# Tuning the maximum atomic spin moment of MnFeNiPt (Pmmm) through the biaxial strain in the (001) plane

The task was to set the biaxial strain in the (001) plane so that MnFeNiPt (Pmmm) had a maximum atomic spin moment of 3.009 μB, within 0.008 μB. Calculations with PBEsol in GPAW answered it. The answer had to come from runs at 0, +1, +2 and +3 %. Those were the only settings allowed.

First we tried 0 %. That gave 2.994 μB. The first run sat at the edge of the available settings, and its value came out too low. That left one side to search. +1 % came next and gave 3.033 μB. 0 % and +1 % were neighbouring settings. The target of 3.009 μB lay between their results. Neither result was within the tolerance. The closer one was 0 %, at 2.994 μB. A straight line between the two results reached the target at about +0.4 %.